## Finding the pressure at which AgAuPd6Sn4 (P-3m1) reaches a target lattice parameter a

We sought the pressure at which the lattice parameter a of AgAuPd6Sn4 (P-3m1) reaches 4.51 Å, within 0.01 Å, using r2SCAN calculations in VASP. Runs can be carried out only at 0, 1.5, 3 and 6 GPa, with no intermediate settings.

We began at 3 GPa, which yields 4.54 Å. With the current value too high, the choice of the next setting follows from the fact that pressure usually shortens the lattice parameters. Accordingly, 6 GPa is calculated next and yields 4.51 Å. Since this is within the tolerance, the search is complete after two runs.